Goal: find, among 11 crystals of space group Cm, a crystal whose effective electron mass is 0.541 mₑ give or take 0.050 mₑ. Method: PBE, code: CP2K, one crystal per run. The atomic positions and cell shapes used here were obtained earlier with PBEsol.

The table below lists the minimum direct gap of each candidate, taken from earlier calculations.

| candidate | minimum direct gap (eV) |
|---|---|
| Al2InSb3 | 0.688 |
| GaIn2P3 | 0.799 |
| SrHfTa2O8 | 3.608 |
| Cd6TeSe2S3 | 0.431 |
| Sc2AlGaO6 | 4.018 |
| Sc3AlO6 | 3.813 |
| ScAl3Ga2N6 | 3.166 |
| AlB5As2P4 | 1.517 |
| B2PN | 1.178 |
| MgGe2SnN4 | 1.426 |
| Hf2N2O | 2.204 |

Earlier results for crystals of space group Cm show that those with a larger minimum direct gap mostly have a larger effective electron mass. We use this to guide the choice among the candidates.

First up is B2PN, with a result of 0.471 mₑ. That is too low, so next we take a crystal with a larger minimum direct gap: MgGe2SnN4, whose minimum direct gap is 1.426 eV. It gives 0.567 mₑ. That meets the target of 0.541 mₑ within the tolerance, and the search stops here.